Here the aim is to adjust the biaxial strain in the (100) plane until the density of CdHgTeS (P2) comes within 0.020 g/cm³ of 6.621 g/cm³. Each run is a calculation with PBE in CP2K 2026.2. Only the settings -1.5, 0, +1.5 and +3 % are available for the calculations.

The first run, at 0 %, gives 6.870 g/cm³. The current value is too high. From physics we expect the following: stretching a crystal usually lowers its density. Following this, we continue with +3 % and obtain 6.625 g/cm³. Since this value is close enough to the target of 6.621 g/cm³, the search is complete. It took two runs.